The search looks among 12 crystals that contain lutetium for one with a band gap of 1.5 eV, within 0.1 eV. Each candidate is calculated in turn with PBE in Quantum ESPRESSO.

Earlier calculations provide the formation energy of all candidates. They are collected in the table below.

```
candidate	formation energy (eV/atom)
LuYGa2O6 (P4/mmm)	-2.350
LaLuSc2O6 (R32)	-3.455
BaCaLuAsO6 (P4_2/mmc)	-2.543
LuYAl2O6 (P-3m1)	-3.264
Lu2O3 (R-3c)	-3.650
LuSc3N (Pm-3m)	-0.562
LuVN2F2 (P-4m2)	-1.941
LuYTa2O8 (C2)	-3.265
LuIn3O6 (Cm)	-1.985
LuGa3O6 (R3)	-2.223
LuIn3O6 (R3)	-2.031
LuYAl2O6 (Fm-3m)	-3.138
```

In crystals that contain lutetium, the formation energy and the band gap mostly move in opposite directions, as earlier results show. Those with a higher formation energy thus tend to have a smaller band gap. This guided the search.

The first calculation, for LuYAl2O6 (Fm-3m), gives 3.0 eV. The result is too high. The next crystal, LuGa3O6, has a higher formation energy of -2.223 eV/atom. It yields 2.7 eV. This is too high. A crystal with a higher formation energy is next. This is LuIn3O6 (Cm), with a formation energy of -1.985 eV/atom. It gives 1.5 eV. This crystal is the one sought. The search needed three runs in total.